Among 13 single layers, one with an electron affinity of 3.340 eV, within 0.070 eV, is sought. Candidates are calculated one at a time with PBE+D3 in GPAW 26.7.0. Structures had been relaxed with PBE+D3(BJ) before these calculations. The band gap of each candidate is known from earlier calculations:

| candidate | band gap (eV) |
|---|---|
| GaIn2Se3 | 1.62 |
| Mg2SnBr6 | 2.89 |
| InCuP2Se6 | 0.61 |
| MgZnH4O4 | 2.50 |
| Sb2Se3 | 0.85 |
| MgZnCl4 | 4.58 |
| CuTe2Cl | 0.69 |
| InTe | 1.62 |
| Hg2SiO4 | 2.80 |
| Bi2Se3 | 0.93 |
| Bi2Sb2Te5Se | 0.81 |
| ZnSe | 2.38 |
| SnS2 | 1.58 |

In earlier results for single layers, the electron affinity is mostly smaller where the band gap is larger. Candidates are chosen accordingly.

For Mg2SnBr6, the first candidate, the electron affinity is 3.417 eV. Since the value is too high, the search moves to a larger band gap: MgZnCl4 (4.58 eV), giving 3.322 eV. The result is within the tolerance, and this crystal is the one sought.